## Screening crystals that contain nitrogen by band gap

The aim is to find, among 11 crystals that contain nitrogen, one with a band gap of 3.29 eV, give or take 0.10 eV. Candidates are calculated one by one with PBE+D3 in CP2K. Structure relaxation was done separately, with PBE, ahead of the calculations reported here. Each candidate's mean atomic mass is already available. Here they are.

```
candidate     structure  mean atomic mass (u)
Al2GaIn3N6           Cm                 46.02
InN         zinc blende                 64.41
Mg6Zn2PN         P4/mmm                 32.16
Mg6Zn2BN         P4/mmm                 30.14
Ca2NF              R-3m                 28.29
Al3Ga2InN6         P3m1                 34.94
Al2InN3              Cm                 35.13
AlN         zinc blende                 20.49
Ge2SiN4           I-42d                 32.77
GaInAsN             R3m                 68.37
InN            wurtzite                 64.41
```

Previous results for crystals that contain nitrogen point to a simple pattern. Where the mean atomic mass is higher, the band gap is mostly smaller, and the search follows that. First up is Al2InN3, which gives 1.72 eV. Below target. Next is AlN, chosen for its lower mean atomic mass (20.49 u), and it gives 3.33 eV. This crystal fits the target, and the search ends here.